Among 15 crystals of four elements, the one with a volume per atom of 16.17 Å³, within 0.70 Å³, is sought. The volume per atom is calculated for one candidate at a time, with r2SCAN in the unnamed plane-wave code.

The mean atomic mass is already known for each candidate. It is listed below.

```
candidate   structure  mean atomic mass (u)
AlSb2AsP2        P3m1                    68
Cd2HgSe2S       I-4m2                   103
BaAlGaO4         P6_3                    43
TiTa2Nb2N5        R3m                    67
HfSiSnC          P3m1                    84
ScGaInN3         C2/c                    45
Hf2TiCrN4        P2/m                    64
Cs3KTl4O4          P1                   110
Zr2V2SiGe        P4mm                    64
LiTaGaP3         Ama2                    58
SrBiSbO6         P312                    57
AgPbBO4           I-4                    56
ZrTi2NbB8        Cmmm                    31
Sr2HfPbO6        I4/m                    66
TaPb2BiO6      P4/mmm                    90
```

Earlier results for crystals of four elements show that those with a higher mean atomic mass mostly have a larger volume per atom. This is used to guide the choice.

The search begins with SrBiSbO6. It gives 15.27 Å³.

This is too low. So a crystal with a higher mean atomic mass is taken next: LiTaGaP3, with 58 u. It gives 16.43 Å³.

The target of 16.17 Å³ is met by this crystal. The search stops here.